## Finding a crystal with a given minimum direct gap among crystals that contain titanium

Question: which of 10 crystals that contain titanium has a minimum direct gap of 3.602 eV, within 0.050 eV? The minimum direct gap is calculated for one candidate at a time with PBE+U in SIESTA.

Known mean nearest-neighbour distance per candidate, taken from previous calculations:

| candidate | structure | mean nearest-neighbour distance (Å) |
|---|---|---|
| TiSnO3 | cubic perovskite | 2.1461 |
| Ba2ZrTiO6 | P4/mmm | 2.2162 |
| Ti2SnPbO6 | Fm-3m | 2.1586 |
| Ba2TiSnO6 | Amm2 | 2.1753 |
| MgTiO3 | R3c | 1.9385 |
| BaTiO3 | Amm2 | 2.1335 |
| ZrTiO4 | P2_1 | 2.0217 |
| TiO2 | Pnma | 1.8879 |
| MgTiO3 | cubic perovskite | 2.0912 |
| ZrTiPb2O6 | Amm2 | 2.0936 |

Guide for the search: in crystals that contain titanium, earlier results pair a larger mean nearest-neighbour distance mostly with a smaller minimum direct gap.

1. The first candidate, ZrTiPb2O6, gives 2.330 eV.
2. Being below the target, this result points to a crystal with a smaller mean nearest-neighbour distance. MgTiO3 (R3c), whose mean nearest-neighbour distance is 1.9385 Å, gives 3.595 eV.

The target was 3.602 eV, and this crystal meets it. Search stopped after two runs.